**Finding the share of I replaced by Br that gives BiI (C2/m) a chosen mean nearest-neighbour distance**

Using r2SCAN+D3(BJ) in GPAW, I searched for the share of I replaced by Br at which BiI (C2/m) has a mean nearest-neighbour distance of 3.037 Å, with a tolerance of 0.007 Å. The calculations were limited to the settings 0, 25, 50, 75 and 100 %. Any answer therefore refers to one of these values rather than to a point in between.

The first run, at 75 %, gives 2.970 Å. The result is too low, and a second point is needed to know which way to go. At 100 % the value is 2.941 Å.

The last two runs, joined by a straight line, point to about 17 %. At 25 %, the closest setting to that, the value is 3.041 Å. The run at 25 % gives 3.041 Å, close enough to 3.037 Å, and the search stopped here after three runs.

All the calculations mentioned so far are collected in the table below, in chronological order.

| share replaced (%) | mean nearest-neighbour distance (Å) |
|---|---|
| 75 | 2.970 |
| 100 | 2.941 |
| 25 | 3.041 |